## Dependence of the density of states near the Fermi level of TaMoSe4 (single layer) on biaxial strain in its plane

The biaxial strain in its plane at which the density of states near the Fermi level of TaMoSe4 (single layer) reaches 0.60 states/eV per atom, within 0.01 states/eV per atom, is determined from PBEsol calculations performed with VASP 6.6.1. The accessible settings were limited to -2.4, -1.2, 0, +1.2 and +2.4 %, and no intermediate values were considered.

A value of 0.56 states/eV per atom results from the initial calculation at +1.2 %.

Since the value is too low and its dependence on the setting is not yet known, a run at 0 % is added, giving 0.60 states/eV per atom. With this value, the target of 0.60 states/eV per atom is reached within the tolerance after two runs, and the search was stopped.